**Determination of the pressure yielding a specified lattice parameter a for Al2CuIr (P4/mmm)**

For Al2CuIr (P4/mmm), the pressure that brings the lattice parameter a to 2.9263 Å within 0.0020 Å was sought through calculations with PET-MAD-S 1.6 in UPET 0.3.1. Runs are restricted to the settings 0, 2, 4 and 8 GPa.

The first run, at 0 GPa, gave 2.9438 Å. Because pressure usually shortens the lattice parameters, a value that is too high indicates on which side the next setting should lie. Accordingly, 4 GPa was tried, with a result of 2.9260 Å. This lies within the tolerance, and the search was ended after two runs.